### Finding the pressure that gives ZrHfO4 (P-4m2) a chosen minimum optical phonon frequency

The aim here is a minimum optical phonon frequency of 70 cm⁻¹ for ZrHfO4 (P-4m2), to within 2 cm⁻¹, by adjusting the pressure. Each trial is a calculation with PBE in VASP 6.6.1. Only the following settings can be computed: 0, 2, 4 and 6 GPa.

Starting at 0 GPa, the calculation returns 54 cm⁻¹. The first run already used a setting at one end of the available range, and its result came out too low. That leaves only settings on one side to try, so the next run uses 2 GPa. It gives 71 cm⁻¹. This is close enough to the target of 70 cm⁻¹, so the search stops after two runs.